Calculations with PBE in GPAW were used to determine at which biaxial strain in its plane the ionisation energy of GaS (single layer) came to 6.313 eV, within 0.010 eV. Runs could be performed only at -1.2, 0, +1.2 and +2.4 %.

The first value obtained, at 0 %, was 6.239 eV.

Too low a value had been obtained, and with only one run the direction was unclear. At +2.4 %, the second run gave 6.112 eV.

A linear estimate from the last two runs put the target at about -1.4 %, so the next run was made at the nearest available setting, -1.2 %. It gave 6.311 eV.

The search was therefore finished, having reached 6.313 eV within the tolerance.